Find the biaxial strain in the (001) plane at which ZrGeO4 (I4_1/a) has a mean nearest-neighbour distance of 1.8141 Å, within 0.0020 Å. The runs use rigid-ion Morse in LAMMPS. The available settings are limited to 0, +1.5, +3 and +4.5 %.

A first run at +1.5 % yields 1.8307 Å.

The value is too high. We know that stretching a crystal usually moves its atoms apart, so 0 % is the setting to try, and it yields 1.8151 Å.

Close enough to 1.8141 Å, within the tolerance. Done.